### Screening crystals of space group R3c for a desired band gap

The aim is to identify which of 14 crystals of space group R3c has a band gap of 4.049 eV, to within 0.200 eV. The band gap is calculated with SCAN in VASP, one candidate at a time. Prior to these calculations, the crystal structures were relaxed with PBE. Values of the mean atomic mass, available beforehand for every candidate, are collected in the table below.

| candidate | mean atomic mass (u) |
|---|---|
| ZnSnO3 | 46 |
| YScO3 | 36 |
| CdTiO3 | 42 |
| LiNbO3 | 30 |
| ScGaO3 | 33 |
| RuBiO3 | 72 |
| ScInO3 | 42 |
| BiFeO3 | 63 |
| MgPbO3 | 56 |
| ScBiO3 | 60 |
| VIrO3 | 58 |
| TiVO3 | 29 |
| TiIrO3 | 58 |
| GaInS3 | 56 |

Earlier results for crystals of space group R3c show that those with a higher mean atomic mass mostly have a smaller band gap. This tendency guides the choice of candidates here.

For TiIrO3, the first crystal considered, the band gap comes out as 0.000 eV.

The result is below the target, which points to a crystal with a lower mean atomic mass. For LiNbO3, with a mean atomic mass of 30 u, the value obtained is 3.864 eV.

The result matches the target of 4.049 eV within the tolerance, so this crystal is identified as the one sought.